Share of S replaced by Te needed for a chosen band gap in Zn4CdSe2S3 (R3m)

Target: a band gap of 0.53 eV for Zn4CdSe2S3 (R3m), within 0.04 eV. I vary the share of S replaced by Te and calculate with PBEsol, using CP2K 2026.2. I relaxed all crystal structures with LDA before these calculations. My choice is limited to 0, 16.7, 50 and 83.3 %.

The first run, at 16.7 %, gives 0.87 eV. That is above the target. I cannot yet tell the direction, so I run 50 % as well. Result: 0.56 eV. This result is within the tolerance, so no further runs are needed.